Goal: among 11 crystals that contain nickel, find one with a density of states near the Fermi level of 1.337 states/eV per atom, within 0.040 states/eV per atom. Density of states near the Fermi level is calculated one candidate at a time with PBE in the unnamed code. Before this step, each structure was relaxed with PBEsol. Candidates with their known mean atomic mass:

```
candidate   structure  mean atomic mass (u)
CoNi2Cu4Pt     P4/mmm                    78
FeCo3Ni3Pt       Pmm2                    75
MnFeNi6         Fm-3m                    58
Fe5Ni2           C2/m                    57
FeCo3Ni3Pt      P-4m2                    75
CoNi2PtRu4     P4/mmm                    97
Fe4CoNi2Pt     P4/mmm                    74
Ni3Pd            Cmmm                    71
MnGaNi2       Heusler                    61
Ni2SiGe        P2_1/m                    55
Co2NiSi6        P-3m1                    38
```

Earlier results on crystals that contain nickel show a trend: where mean atomic mass is higher, density of states near the Fermi level is mostly higher. Candidates are chosen with this in mind.

First candidate: CoNi2Cu4Pt. Density of states near the Fermi level: 1.158 states/eV per atom.

The result is below target, so CoNi2PtRu4, with a higher mean atomic mass of 97 u, is next. It gives 1.325 states/eV per atom.

That matches the target of 1.337 states/eV per atom, so this crystal is the answer. Search closed after two runs.